Finding the biaxial strain in the (010) plane that gives Sr3ZrSn2O9 (Cmmm) the wanted in-plane stress

This entry tracks the search for the biaxial strain in the (010) plane that brings the in-plane stress of Sr3ZrSn2O9 (Cmmm) to 3.18 GPa, within 0.60 GPa, using rigid-ion Morse calculations in LAMMPS. The available runs cover -2, -1, +1 and +2 %, and nothing in between or beyond.

Starting at +2 %, we get 5.83 GPa. So far the result is too high. We know that more stretching needs more tensile stress, so the search moves to -1 %. That run gives -3.32 GPa. Drawing a straight line through the last two results puts the target near +1.1 %. The nearest setting we can use is +1 %, with a result of 3.05 GPa. That result is within the tolerance, which ends the search.